Goal: among 13 crystals of space group P-4m2, find one with a mean nearest-neighbour distance of 1.92 Å within 0.04 Å. The mean nearest-neighbour distance is computed with PBE+D3 in Quantum ESPRESSO for one candidate after another. For each candidate I already have the mean atomic mass:

```
candidate     mean atomic mass (u)
ZnPbTe2                        132
Al2SbAs                         63
MgZnTe2                         86
SiSnC2                          43
HgZnTe2                        130
GeSiC2                          31
InBN2                           38
SiPbC2                          65
RbCaInP2                        60
GaAlN2                          31
GaAlSb2                         85
Cs2Sn2Br3Cl3                    85
ZnCdTe2                        108
```

For crystals of space group P-4m2, earlier results link a higher mean atomic mass to a larger mean nearest-neighbour distance in most cases. That guided which candidate I took. The first candidate is HgZnTe2, with a mean nearest-neighbour distance of 2.70 Å. Above the target, so next comes SiPbC2, whose mean atomic mass is lower at 65 u. It gives 2.02 Å. From the last two runs, a straight line reaches the target at a mean atomic mass of about 55 u. I took RbCaInP2 (60 u), the nearest one left, and got 2.87 Å. With RbCaInP2 the result moved away from the target. So mean atomic mass alone does not settle it, and I continue. Since the result is above the target, I picked a crystal with a lower mean atomic mass: GeSiC2, at 31 u. It gives 1.92 Å. The result meets the target value 1.92 Å, so this is the crystal I was looking for.